The question is at which biaxial strain in the (001) plane the volume per atom of BaLaCo2O6 (P4/mmm) reaches 11.33 Å³, within 0.02 Å³. I answered it with PBEsol calculations in VASP 6.6.1. Any run would have to use one of -2, -1, 0, +1 and +2 %.

Starting at +2 %, I got 11.46 Å³. The current value is too high. The relevant fact here is that stretching a crystal usually gives it more volume. Following it, the next setting is +1 %. That run gives 11.33 Å³. This is close enough to 11.33 Å³. The search ends after two runs.